**Search among crystals that contain aluminium for a given density of states near the Fermi level**

Which of the 12 crystals that contain aluminium has a density of states near the Fermi level of 0.078 states/eV per atom, within 0.009 states/eV per atom, is found by calculating candidates in turn with PBE+D3(BJ) in Quantum ESPRESSO 7.5.

The following table lists the mean nearest-neighbour distance of each candidate, known from earlier calculations.

| candidate | structure | mean nearest-neighbour distance (Å) |
|---|---|---|
| AlCuTe2 | Amm2 | 2.68 |
| AlB3PN3 | Pmm2 | 1.55 |
| Al2PN | R-3m | 2.21 |
| Al2TeSe2 | R3m | 2.60 |
| Al2PN | P-4m2 | 2.06 |
| AlBP2 | P-3m1 | 2.09 |
| Al2B2AsN3 | P3m1 | 1.76 |
| Al2B2SbN3 | P3m1 | 1.79 |
| Al2SnPbO6 | P-3m1 | 1.94 |
| CaAl2Ge2 | P-3m1 | 2.63 |
| Al2CuS4 | R3m | 2.27 |
| Al2SbP | R-3m | 2.60 |

The choice is guided by earlier results for crystals that contain aluminium: in these, a larger mean nearest-neighbour distance mostly comes with a higher density of states near the Fermi level.

For AlBP2, the first candidate, the calculated density of states near the Fermi level is 0.316 states/eV per atom.

Since the value exceeds the target, we move to a smaller mean nearest-neighbour distance and take Al2B2AsN3, whose mean nearest-neighbour distance is 1.76 Å. The result is 0.077 states/eV per atom.

Al2B2AsN3 meets the target with 0.077 states/eV per atom, after two runs.